Which of these 15 crystals that contain antimony has a maximum atomic spin moment of 0.82 μB, within 0.10 μB? I calculate the maximum atomic spin moment one candidate at a time, with PBEsol in VASP. Structural relaxation was done separately, with PBE.

Earlier calculations give the density of states near the Fermi level of each candidate:

| candidate | structure | DOS within 0.2 eV of the Fermi level (states/eV per atom) |
|---|---|---|
| Mn2AlSb | P2_1 | 0.5 |
| CeTi2Ga2Sb | P4mm | 1.9 |
| CeTi2Ge2Sb | P4mm | 1.9 |
| GaFe2Sb | P2_1 | 0.9 |
| Mn2CoAuSb2 | R3m | 0.3 |
| Mn2CdSb | P-6m2 | 0.9 |
| CeTi2Si2Sb | P4mm | 1.8 |
| Hf2Ta3MnSb2 | Pm | 0.7 |
| Mn3Pt3SbP2 | P-6 | 0.5 |
| Na2Ti2Sb2O | I4/mmm | 0.6 |
| Mn2BiSb | P-6m2 | 0.5 |
| Co6PbSb | P4/mmm | 1.6 |
| CeTi2Sn2Sb | P4mm | 2.3 |
| Mn2PbSb | P-6m2 | 0.5 |
| CrAlCuSb | P2_1 | 0.6 |

My choice follows earlier results for crystals that contain antimony, in which the maximum atomic spin moment is mostly smaller where the density of states near the Fermi level is higher.

The first calculation, for Mn2CdSb, gives 3.51 μB.

That is above the target. Next is CeTi2Sn2Sb, with a higher density of states near the Fermi level of 2.3 states/eV per atom. Result: 0.79 μB.

So this is the one, and I stop here.